At which biaxial strain in the (001) plane does Zr2Ta3NbN3 (Cm) reach a density of 11.06 g/cm³, within 0.01 g/cm³? I worked this out with PET-OMat-S calculations in UPET. Keep in mind that the calculations can only be done at 0, +0.5, +1 and +1.5 %.

The run at 0 % came first, with 11.12 g/cm³. With the current value too high, and given that stretching a crystal usually lowers its density, the sensible next step was +0.5 %. It produced 11.06 g/cm³. This lands close enough to the target of 11.06 g/cm³, and the search ended after two runs.